**Search for the biaxial strain in the (001) plane that gives Sn2Pb2Te2SeS (Pm) a target strain normal to the plane**

At which biaxial strain in the (001) plane does Sn2Pb2Te2SeS (Pm) have a strain normal to the plane of −1.1 %? A deviation of up to 0.1 % is accepted. The search uses PBE calculations run in VASP 6.6.1. No runs can be made at settings other than -1, -0.5, +0.5 and +1 %.

The first run is made at −0.5 %. It gives 0.6 %. The last result was too high. It follows from physics that a crystal that is stretched in a plane usually gets thinner across it. The search accordingly proceeds to +0.5 %. The run gives −0.6 %. A linear estimate from the last two runs gives about +0.92 %. The closest setting available is +1 %. The run there gives −1.1 %. This matches the target of −1.1 % closely enough. The search ends.